To identify which of 13 crystals of space group R3m had a minimum direct gap of 3.9 eV within 0.1 eV, the candidates were calculated individually with PBEsol in Quantum ESPRESSO.

The following table gives the mean atomic mass of each candidate, which was known before the search began.

| candidate | mean atomic mass (u) |
|---|---|
| Ga6InN7 | 45.09 |
| MgCd3Se2S2 | 72.95 |
| Al4InSb2As3 | 69.10 |
| AlGa2InP4 | 50.64 |
| K3Li3AsP | 30.50 |
| Zn4Se3S | 66.31 |
| Cs2ZrI3Cl3 | 93.79 |
| ZnS | 48.72 |
| LiMg5O3F5 | 19.39 |
| Al3InAs2P2 | 50.94 |
| Zn5Cd2Te6S | 96.38 |
| AlCdSbSe | 85.03 |
| Zn3Al2O6 | 31.46 |

For crystals of space group R3m, previous results indicated that the mean atomic mass and the minimum direct gap mostly moved in opposite directions, those with a higher mean atomic mass having a smaller minimum direct gap. This informed the selection.

The first calculation, for Zn3Al2O6, yielded 1.6 eV.

To raise the result, a candidate with a lower mean atomic mass was selected, namely LiMg5O3F5 (19.39 u). It gave 4.0 eV.

With this result the search was complete, as the crystal met the target.